# Crystals with the Heusler structure that contain silicon with a chosen density

The task is to find, among 13 crystals with the Heusler structure that contain silicon, one with a density of 7.7 g/cm³, within 0.1 g/cm³. Candidates are calculated one by one with PBEsol in VASP 6.6.1.

Candidates and their known mean atomic mass:

```
candidate  mean atomic mass (u)
AlFe2Si                    41.7
Co2ReSi                    83.0
LiCu2Si                    40.5
Ni2SiGe                    54.5
CrFe2Si                    47.9
V2FeSi                     46.5
BeCo2Si                    38.7
CoNi2Si                    51.1
MnFe2Si                    48.7
VMn2Si                     47.2
V2MnSi                     46.2
FeCo2Si                    50.4
VFe2Si                     47.7
```

Earlier results for crystals with the Heusler structure that contain silicon show a trend. Those with a higher mean atomic mass mostly have a higher density. This guides the choice.

First candidate: V2MnSi, giving 6.4 g/cm³.

Too low. Next comes a crystal with a higher mean atomic mass, Ni2SiGe (54.5 u). Result: 7.7 g/cm³.

This is the crystal that was sought.